The aim is a lattice parameter a of 4.8302 Å for NdFeNi4 (P-6m2), within 0.0070 Å, and the pressure needed for it is determined by calculation (PBEsol, VASP 6.6.1). The choice of setting is confined to 0, 4, 8 and 12 GPa, as runs cannot be performed anywhere else.

A first run was made at 0 GPa, giving 4.8857 Å. With the value so far being too high, the search is moved towards 4 GPa, because pressure usually shortens the lattice parameters. This run gives 4.8312 Å. The tolerance is met, so the search is ended here.